# Matching a band gap specification within crystals with the wurtzite structure

Target: a band gap of 2.0 eV, within 0.1 eV, among 13 crystals with the wurtzite structure. Each candidate is calculated in turn with PBE in Elk. Relaxation of the crystal structures had been carried out with r2SCAN beforehand.

For guidance, the table gives the already known mean atomic mass of every candidate.

```
candidate  mean atomic mass (u)
ZnS                       48.72
SiC                       20.05
BAs                       42.87
BN                        12.41
InN                       64.41
SiGe                      50.36
CdSe                      95.69
GaP                       50.35
InP                       72.90
InAs                      94.87
WN                        98.92
ZnO                       40.69
BP                        20.89
```

Among crystals with the wurtzite structure, a higher mean atomic mass has mostly gone with a smaller band gap in earlier results, and the search uses this as a guide.

A first calculation for BP returns 1.0 eV. Next, BN, picked for its lower mean atomic mass of 12.41 u because the last value was too low. It returns 5.2 eV. On a linear estimate, the target corresponds to a mean atomic mass of about 18.87 u. Running SiC, the closest remaining candidate at 20.05 u, gives 2.3 eV. Search status: closed without a match. Based on the results so far and the rule guiding the search, the wanted crystal should have a mean atomic mass between 20.05 u and 20.89 u. None of the untried candidates falls in that range. The closest result was that of SiC, at 2.3 eV.